For Al3Ga2InN6 (Cm), the shear strain between [010] and [100] is varied until the minimum direct gap comes within 0.004 eV of 1.948 eV. All runs use PBE in VASP. The settings that can be computed are 0, +2.25, +4.5 and +6.75 %.

The first run, at 0 %, gives 1.993 eV. The first run sat at the edge of the available settings. It came out too high. Settings on only one side are left to try. The run with +2.25 % gives 1.981 eV. A linear estimate from the last two runs puts the target near +8.4 %. The run is made at +6.75 %, the closest available setting. The result is 1.904 eV. The last two points, joined by a straight line, meet the target at about +4.2 %. The closest setting on offer is +4.5 %. There the value is 1.950 eV. This lies close enough to the target of 1.948 eV. The search stops after four runs.

Each run from the text above appears in the following table. Rows follow the order of the runs.

| strain (%) | minimum direct gap (eV) |
|---|---|
| 0 | 1.993 |
| 2.25 | 1.981 |
| 6.75 | 1.904 |
| 4.5 | 1.950 |